Goal: find one of 8 crystals of the Cu3Au type with a phonon-limited resistivity at 300 K of 15 μΩ cm, within 1 μΩ cm. Candidates are calculated one by one with PBEsol in the unnamed code. Earlier calculations provide the Drude plasma energy for all candidates, as listed here.

| candidate | Drude plasma energy (eV) |
|---|---|
| Ru3Mo | 7.928 |
| TaRh3 | 5.607 |
| Ag3Pt | 7.107 |
| TaIr3 | 5.400 |
| CuMo3 | 6.932 |
| TiIr3 | 6.141 |
| ScPt3 | 4.893 |
| InPt3 | 4.946 |

Earlier results for crystals of the Cu3Au type show that those with a higher Drude plasma energy mostly have a lower phonon-limited resistivity at 300 K. This guides the choice. The first candidate is TaIr3. Its phonon-limited resistivity at 300 K comes out as 8 μΩ cm. This is too low. So a crystal with a lower Drude plasma energy is next: ScPt3, with 4.893 eV. It gives 15 μΩ cm. Done. ScPt3 gives 15 μΩ cm, which meets the target. Total: two runs.